This search looks for an electronic permittivity of 9.85, within 0.20, among 13 crystals of two elements. Each candidate is calculated in turn, using PBE+D3 in Quantum ESPRESSO 7.5. Structure relaxation was done with PBE prior to the calculations listed here. Below is the band gap for each candidate. These values come from earlier calculations.

```
candidate            band gap (eV)
K2Se (antifluorite)           2.09
SiC (wurtzite)                2.31
AlN (wurtzite)                4.04
SiC (zinc blende)             1.38
MgO (rock salt)               4.53
SiO2 (I4_1/amd)               5.83
Si3N4 (I-43d)                 4.05
K2Te (antifluorite)           2.13
Si3N4 (P6_3/m)                4.26
BN (wurtzite)                 5.22
SnO2 (I4_1/amd)               1.29
BAs (zinc blende)             1.21
ZnO (rock salt)               0.75
```

Among crystals of two elements, a larger band gap mostly goes with a lower electronic permittivity. Earlier results show this, and the search uses it.

First candidate: SiO2. Result: 3.26.

This is too low. So a crystal with a smaller band gap is next: BAs, with 1.21 eV. It gives 9.85.

Result: BAs, with 9.85. This meets the target of 9.85.